## Matching a required density within crystals that contain iron

Of 10 crystals that contain iron, which reaches a density of 7.9 g/cm³, within 0.1 g/cm³? Calculations with revPBE in GPAW answer this, one candidate at a time. The mean atomic mass of each candidate is already known:

| candidate | structure | mean atomic mass (u) |
|---|---|---|
| CdFeCo2 | Heusler | 71.5 |
| GaFe3 | Cu3Au type | 59.3 |
| VAlFe2 | Heusler | 47.4 |
| TiFe | CsCl type | 51.9 |
| VFe | CsCl type | 53.4 |
| AlFe2Mo | Heusler | 58.7 |
| AlFeCo2 | Heusler | 50.2 |
| FeCo | CsCl type | 57.4 |
| Rb2KFeF6 | Fm-3m | 38.0 |
| Fe3Pt | Cu3Au type | 90.7 |

Among crystals that contain iron, those with a higher mean atomic mass have mostly had a higher density in earlier results, and the search uses this.

CdFeCo2 is calculated first and gives 8.8 g/cm³. This is too high, so the next candidate has a lower mean atomic mass: AlFe2Mo, with 58.7 u. It gives 7.7 g/cm³. The last two results, joined by a straight line, suggest a mean atomic mass of about 61.0 u. The nearest candidate still available is GaFe3 at 59.3 u. It gives 7.8 g/cm³. GaFe3 gives 7.8 g/cm³, which meets the target. The search took three runs.